Setting the mean nearest-neighbour distance of Ga2O3 (C2/m) through the biaxial strain in the (001) plane

Runs with GFN1-xTB in tblite are to find the biaxial strain in the (001) plane at which the mean nearest-neighbour distance of Ga2O3 (C2/m) is 1.891 Å, within 0.001 Å. Runs are possible only at 0, +1, +2 and +3 %.

At 0 % the result is 1.881 Å.
So far the value is too low. It is known that stretching a crystal usually moves its atoms apart, so the next run uses +2 % and gives 1.891 Å.
This is within tolerance, and the search ends after two runs.